The target is a volume per atom of 9.456 Å³ for MgO (rock salt), within 0.010 Å³. The setting to vary is the biaxial strain in the (001) plane. Each run uses vdW-DF-cx in SIESTA 5.4.2. The search is limited to the settings -1.5, -1, -0.5 and 0 %.

The search begins at 0 %. This gives 9.672 Å³. The value so far is too high. We know that stretching a crystal usually gives it more volume. The next setting is therefore -0.5 %. It gives 9.598 Å³. A linear estimate puts the target at about -1.46 %. The closest setting we can use is -1.5 %. This yields 9.450 Å³. This matches the target of 9.456 Å³ within the tolerance. The search ends after three runs.